For NaLaTi2O6 (I-42m), the biaxial strain in the (001) plane was sought at which the mean nearest-neighbour distance equalled 2.0680 Å to within 0.0010 Å. All runs used SevenNet-0 in SevenNet. Only the settings -2.4, -1.2, 0, +1.2 and +2.4 % were available for runs.

A first calculation at 0 % returned 2.0779 Å. The last result was too high. The next setting, -1.2 %, was chosen on the side indicated by the fact that stretching a crystal usually moves its atoms apart. It gave 2.0675 Å. The search ended at -1.2 %, where 2.0675 Å met the target. It required two runs in all. Interpolation between the runs placed the exact value of 2.0680 Å at about -1.14 %.